Which pressure brings the volume per atom of ScInO3 (R3c) to 11.995 Å³ within 0.040 Å³? Runs with MACE-MPA-0+D3(BJ) in MACE answer this. The search is limited to 0, 3, 6, 9 and 12 GPa. Runs at other settings are not possible.

A first calculation at 0 GPa returns 12.395 Å³.

The value so far is too high. Since pressure lowers the volume per atom, the next setting is 6 GPa. It gives 11.990 Å³.

That matches 11.995 Å³ within the tolerance, and the search is done.

Exactly 11.995 Å³ would need about 5.93 GPa, by interpolation between runs.